Which of 12 crystals that contain zinc had a band gap of 3.85 eV, within 0.20 eV? The band gap was calculated for one candidate at a time with r2SCAN+rVV10 in the unnamed plane-wave code.

For each candidate, the formation energy was known from previous calculations. These values are collected in the following table.

```
candidate    structure  formation energy (eV/atom)
ZnMoO4          I4_1/a                       -1.95
Zn5PbTe3Se3       P3m1                       -0.56
ZnSO4            F-43m                       -1.49
Zn2HgS3             P1                       -0.63
ScZnCu            Cmcm                       -0.34
MgZnO2            R-3m                       -2.31
CaZnO2           P-4m2                       -2.32
ZnAlGaO4          Imma                       -2.50
HfZn2SnO6           R3                       -2.31
ZnBe3Te3S          R3m                       -0.58
ZnCoS2           P-4m2                       -0.54
ZnS               Cmcm                       -0.65
```

For crystals that contain zinc, earlier results suggested that a higher formation energy usually meant a smaller band gap, so the search followed that lead.

1. The calculation for ZnS, the first candidate, gave 0.62 eV.
2. The value was too low, pointing to a lower formation energy. The next candidate, CaZnO2 with -2.32 eV/atom, gave 1.44 eV.
3. Since the value was below the target, ZnAlGaO4 was tried next, with a lower formation energy of -2.50 eV/atom. The result was 3.93 eV.

With that result, the search had found its crystal after three runs.